Question: which of 14 crystals of space group C2 has an effective electron mass of 1.03 mₑ, within 0.05 mₑ? The effective electron mass is calculated with LDA in SIESTA, one candidate at a time. All structures had been relaxed with r2SCAN before these calculations.

Values of the band gap from earlier calculations are given for each candidate in the table below.

| candidate | band gap (eV) |
|---|---|
| ZnIn4CdSe8 | 0.9 |
| CdGe2SnO7 | 1.8 |
| ScIn3Bi2N6 | 0.4 |
| YScSi2O7 | 4.5 |
| Cs2GePbO4 | 2.4 |
| MgCdSi2As2P2 | 1.4 |
| AlGa3Cd2Se8 | 1.4 |
| WSnO5 | 2.2 |
| Mg2Ag4GeSnSe8 | 0.3 |
| K2GePbO4 | 2.8 |
| Al3GaCd2Se8 | 1.7 |
| GeC3O8 | 4.2 |
| ScAl2In3N6 | 1.7 |
| ScGa2In3N6 | 0.9 |

Trend for crystals of space group C2 from earlier results: larger band gap, mostly larger effective electron mass. The search follows this trend.

Starting with ScAl2In3N6 gives 0.20 mₑ. Since the result falls short of the target, the search turns to GeC3O8, whose band gap is larger, at 4.2 eV. Its result is 1.00 mₑ. This crystal satisfies the tolerance for the target value 1.03 mₑ, which ends the search after two runs.